# Selecting one of the crystals of space group P3m1 by its Debye temperature

Which of the 15 crystals of space group P3m1 has a Debye temperature within 20 K of 1052 K? I calculated the candidates in turn with PET-OMat-S, using UPET 0.3.1. Earlier calculations provide the mean nearest-neighbour distance for every candidate, as shown in the following table.

| candidate | mean nearest-neighbour distance (Å) |
|---|---|
| B3P2N | 1.7750 |
| MgCd3Te2Se2 | 2.7379 |
| SrMg2AsP | 2.7517 |
| AlIn2Sb2As | 2.6726 |
| MnCuPt | 2.6111 |
| Ti3Ta5C4 | 2.2937 |
| In2Au2Bi | 2.8717 |
| AlCuPt | 2.5622 |
| MgCd2Se2S | 2.7662 |
| VW3N4 | 1.9622 |
| Al2RhIr | 2.5326 |
| Cr2W2PN3 | 2.1435 |
| Y2Au2GeSn | 2.8330 |
| CuAuSn2 | 2.6898 |
| MnFeCo9Pt | 2.5126 |

For crystals of space group P3m1, previous results indicate that the mean nearest-neighbour distance and the Debye temperature tend to move in opposite directions: where the mean nearest-neighbour distance is larger, the Debye temperature is mostly lower. This informs the order of candidates.

Starting with Y2Au2GeSn, the result is 247 K. The value is too low. Moving to a smaller mean nearest-neighbour distance, the next candidate was B3P2N, with 1.7750 Å, and it gave 1058 K. This crystal is therefore the one that was sought.